Finding the strain along [0001] under uniaxial stress that sets the band gap of InAlN2 (P3m1)

This search finds the strain along [0001] under uniaxial stress for which the band gap of InAlN2 (P3m1) equals 1.05 eV within 0.01 eV. Calculations: WC, PySCF 2.15.1. The relaxed structures come from PBEsol. The search is limited to -1.5, -0.75, 0, +0.75 and +1.5 %. Runs at other settings are not possible.

Starting at −1.5 % yields 1.11 eV. After a first run at the end of the range that came out too high, only one direction is left. −0.75 % gives 1.05 eV. That is close enough to 1.05 eV. The search stops after two runs.